## Searching crystals that contain titanium for a target density

One candidate at a time, calculations with SevenNet-0 in SevenNet determine the density until one of 10 crystals that contain titanium gives 4.794 g/cm³ within 0.100 g/cm³.

The candidates and their known mean atomic masses are as follows.

```
candidate         structure  mean atomic mass (u)
NaLaTi4Pb2O12         P-42m                    48
TiRuO4                 Cmmm                    35
Zr2TiPb3O9             P3m1                    66
ZrTiSn2O6             Fm-3m                    47
TiRu2MoSi2           Pmc2_1                    67
Ti2AlCu                P3m1                    47
ZrTiMn2O6                R3                    34
Ti2GeO6                  C2                    29
HfTi2NbO8              C222                    41
TiNiGe         half-Heusler                    60
```

In earlier results for crystals that contain titanium, the density is mostly higher when the mean atomic mass is higher. The candidates are chosen with this in mind.

The first candidate is Ti2GeO6. Its density is 2.654 g/cm³. The value is too low, so NaLaTi4Pb2O12, with a higher mean atomic mass of 48 u, comes next and gives 6.545 g/cm³. By a linear estimate, the target corresponds to a mean atomic mass of about 39 u. Of the candidates left, HfTi2NbO8 with 41 u comes closest and returns 5.314 g/cm³. The last two results, joined by a straight line, point to a mean atomic mass of about 38 u. TiRuO4 (35 u) lies nearest and gives 5.431 g/cm³. Contrary to the rule of thumb, the value for TiRuO4 lies further from the target, so other factors besides the mean atomic mass play a part. Since the value lies above the target, the search picks ZrTiMn2O6, whose mean atomic mass of 34 u is lower. It gives 4.804 g/cm³. The crystal therefore fits the target, which ends the search.